The task is to bring the band gap of Li2Te (antifluorite) to 3.461 eV, within 0.010 eV, by changing the pressure. Each run is a G0W0@PBE calculation in VASP. The crystal structures were relaxed beforehand with PBEsol. We can only run the calculation at 0, 1.5, 3 and 4.5 GPa. No other settings are available.

At 1.5 GPa, the first run gives 3.539 eV. Too high. With only one point, the direction is unclear. A run at 0 GPa gives 3.620 eV. By a straight line through the last two runs, the target lies near 2.9 GPa. The nearest setting is 3 GPa. It yields 3.462 eV. This meets the target. The search is over after three runs.